Search among crystals of three elements for a target density

The aim is to find, among 12 crystals of three elements, one with a density of 4.75 g/cm³, within 0.30 g/cm³. Candidates are calculated one by one with r2SCAN in VASP. The mean atomic mass of each candidate is already known and is listed below.

```
candidate     structure  mean atomic mass (u)
HfTiO4               Cm                    48
Ga4SeS3              Pm                    57
V2Si3Ge              C2                    43
Nb6PtRh          P4/mmm                   107
Pt2PN3             P2_1                    77
Hf3V3C4            P3m1                    74
NiRuSi     half-Heusler                    63
La4Si3O12          R-3m                    44
K4PbTe3          I4/mcm                    93
Al4AsP3           Pm-3m                    34
Ni2AuSn         Heusler                   108
HfRu3N4            C2/m                    67
```

For crystals of three elements, previous results link a higher mean atomic mass to a higher density in most cases, which informs the next choice.

First calculated: Nb6PtRh, at 10.35 g/cm³.

The result exceeds the target. Next is a crystal with a lower mean atomic mass, NiRuSi (63 u), which gives 7.62 g/cm³.

Since the value is above the target, a candidate with a lower mean atomic mass follows: V2Si3Ge, at 43 u. Result: 5.51 g/cm³.

The straight line through the last two results reaches the target at a mean atomic mass of about 36 u, and Al4AsP3 (34 u) is closest among those left. It gives 3.45 g/cm³.

After four runs, no match was found. The results so far and the rule that guided the search place the wanted mean atomic mass between 34 u and 43 u, and no untried candidate falls in that range. The closest result was that of V2Si3Ge, at 5.51 g/cm³.